Here there are 12 crystals of space group P3m1 that contain carbon, and the goal is the one whose density of states near the Fermi level comes to 0.18 states/eV per atom, within 0.01 states/eV per atom. Each candidate is calculated separately with rev-vdW-DF2, using Quantum ESPRESSO. The table below gives the mean atomic mass, which we already have for each candidate.

\begin{tabular}{lr}
\hline
candidate & mean atomic mass (u) \\
\hline
SiGe2C3 & 34.9 \\
VGeSnC & 63.6 \\
NbSi3Ge2C2 & 43.3 \\
Hf2Ge2SnC & 105.5 \\
Si3Sn2Pb2C3 & 77.2 \\
Si5GeC4 & 26.1 \\
Ge3Sn2C3 & 61.4 \\
Zr2Ge2SnC & 76.4 \\
HfC & 95.3 \\
Ti2Ge2SnC & 62.0 \\
Si3SnC2 & 37.8 \\
Si4SnPbC4 & 48.6 \\
\hline
\end{tabular}

So, going by earlier results for crystals of space group P3m1 that contain carbon, a higher mean atomic mass mostly means a higher density of states near the Fermi level, and that is how the candidate is chosen.

We start with Hf2Ge2SnC, and its density of states near the Fermi level comes out as 0.51 states/eV per atom.

The result is too high, so a crystal with a lower mean atomic mass comes next: Si4SnPbC4, with a mean atomic mass of 48.6 u. It gives 0.19 states/eV per atom.

So the search stops here, since this crystal is the one we were after, found after two runs.